This problem asks for the biaxial strain in the (111) plane that brings the density of ZnSe (zinc blende) to 5.07 g/cm³, within 0.01 g/cm³. Each run is a SevenNet-0 calculation in SevenNet 0.13.0. The settings for which runs can be made are limited to -1, 0, +1 and +2 %. Values between or beyond these cannot be calculated.

Starting at +2 %, the calculation gives 4.94 g/cm³.

The result so far is too low, and since stretching a crystal usually lowers its density, the setting +1 % is the appropriate next step. It gives 5.00 g/cm³.

A straight line through the last two runs reaches the target at about -0.2 %. The nearest available setting is 0 %, which gives 5.07 g/cm³.

This result is acceptable within the tolerance, which ends the search.